We search for the biaxial strain in the (0001) plane that brings the minimum direct gap of AlGa4P4N (R3m) to 1.22 eV ± 0.02 eV, using HISS in the unnamed plane-wave code. The crystal structures had been relaxed with HSE06 before these calculations. Calculations are available only at -4.5, -3, -1.5 and 0 %.

We start at 0 % and obtain 1.38 eV.

Too high a value from the first run, made at the outermost setting, leaves one side to search. Running -1.5 % next yields 1.31 eV.

A straight line through the last two results puts the target near -3.4 %. We run the nearest available setting, -3 %, and get 1.21 eV.

This is within the tolerance, so the search ends after three runs.